**Pt3Ru7 (Amm2): finding the strain along [001] under uniaxial stress that gives the wanted transverse strain**

We calculate the transverse strain of Pt3Ru7 (Amm2) with PBEsol in VASP at several values of the strain along [001] under uniaxial stress, and stop when it reaches −0.59 % within 0.06 %. We restrict the search to -2.4, -1.2, +1.2 and +2.4 %, since the setup allows runs at these settings only.

At +1.2 %, the first calculation yields −0.31 %.

The last run leaves the value too high. It is known that a crystal that is stretched in one direction usually shrinks across it. Accordingly, the next run takes +2.4 %, giving −0.61 %.

The value is close enough to −0.59 %, so no further runs follow.